The question was which of 12 crystals that contain germanium had a formation energy of -0.4692 eV/atom, within 0.0600 eV/atom. I calculated the formation energy for one candidate at a time with SevenNet-l3i5 in SevenNet 0.13.0.

I started from the mean nearest-neighbour distance values that earlier calculations had produced for the candidates:

| candidate | structure | mean nearest-neighbour distance (Å) |
|---|---|---|
| VAl2Ge | P4/mmm | 2.754 |
| SiGeN2O | P2_1 | 1.706 |
| Ge3SnO8 | P2 | 1.904 |
| YAlGe | Cmcm | 2.817 |
| ZrGeO4 | P4/mmm | 2.148 |
| MgZn3Ge4O12 | C2 | 1.815 |
| Si3GeN4O2 | P1 | 1.690 |
| HfNi2PdGe2 | P4mm | 2.467 |
| Sc2ZnGeN4 | P-6m2 | 2.030 |
| Fe4Si3Ge | R3 | 2.315 |
| SrAlGe | P-6m2 | 2.815 |
| FeCu2GeSe4 | I-42m | 2.426 |

Among crystals that contain germanium, earlier results showed mean nearest-neighbour distance and formation energy mostly rising together: a larger mean nearest-neighbour distance usually meant a higher formation energy. This guided the choice. The first candidate was FeCu2GeSe4, and its formation energy came out as -0.2389 eV/atom. The result was above the target, so the next candidate needed a smaller mean nearest-neighbour distance. I chose Fe4Si3Ge (2.315 Å), which gave -0.4327 eV/atom. That was within the tolerance of the target, so this crystal was the one I was looking for.